## Search among crystals of three elements for a specified value of the maximum zone-centre phonon frequency without LO shift

Calculations with SOGGA in VASP 6.6.1 are used to find, among 15 crystals of three elements, a crystal whose maximum zone-centre phonon frequency without LO shift equals 236.48 cm⁻¹ to within 20.00 cm⁻¹. Only one candidate is calculated at a time. The table below summarizes the mean atomic mass of each candidate, which does not need to be calculated.

| candidate | structure | mean atomic mass (u) |
|---|---|---|
| BaTiO3 | R-3 | 47 |
| LaScO3 | P-6m2 | 46 |
| CuInS2 | I-42d | 61 |
| CdCoO2 | P4/nmm | 51 |
| RbTaO3 | cubic perovskite | 63 |
| SrTiO3 | R-3 | 37 |
| Rh2WMo | P4/mmm | 121 |
| Pt2WMo | P4/mmm | 167 |
| MgTiO3 | R-3 | 24 |
| AlGaNi2 | Heusler | 54 |
| AlGaRu2 | Heusler | 75 |
| LiNbO2 | P6_3/mmc | 33 |
| CaCuBi | half-Heusler | 104 |
| CdGeAs2 | I-42d | 84 |
| LaLuO3 | P-6m2 | 72 |

Candidates were chosen with reference to earlier results for crystals of three elements, which show that a higher mean atomic mass mostly goes with a lower maximum zone-centre phonon frequency without LO shift. For LiNbO2, the first candidate, the maximum zone-centre phonon frequency without LO shift is calculated to be 708.34 cm⁻¹. A crystal with a higher mean atomic mass is required because the result lies above the target. Rh2WMo, with a mean atomic mass of 121 u, is calculated next and gives 227.09 cm⁻¹. As this value lies within the tolerance of the target, the search among the crystals was concluded with this candidate.